## Finding a crystal with a set density among crystals of space group F-43m

The goal is a density of 9.9 g/cm³, to within 0.3 g/cm³, among 10 crystals of space group F-43m. Candidates are calculated one after another with MACE-MPA-0 in MACE. The mean atomic mass of each candidate is already known:

| candidate | mean atomic mass (u) |
|---|---|
| ScInPdPt | 115.32 |
| BaCaYPO6 | 39.33 |
| Co2CuP2I2 | 71.02 |
| Li3TaTe2Se2 | 76.86 |
| ErNi4Ag | 84.98 |
| KBH4 | 8.99 |
| SrCaZrTiO6 | 36.28 |
| SrMgTaAlO6 | 41.59 |
| SrCaHfAlO6 | 42.92 |
| ScTaZnRe | 119.37 |

Among crystals of space group F-43m, a higher mean atomic mass has mostly gone with a higher density in earlier results, and the search uses this.

Starting with Co2CuP2I2, the density comes out at 5.6 g/cm³. Since that is too low, ScTaZnRe, with a higher mean atomic mass of 119.37 u, is next. Result: 12.1 g/cm³. From the last two results, a linear estimate puts the target near a mean atomic mass of 103.01 u. The next candidate is therefore ScInPdPt, with 115.32 u. It gives 10.7 g/cm³. Since that is too high, ErNi4Ag, with a lower mean atomic mass of 84.98 u, is next. Result: 10.1 g/cm³. This is the crystal that was looked for. Total: four runs.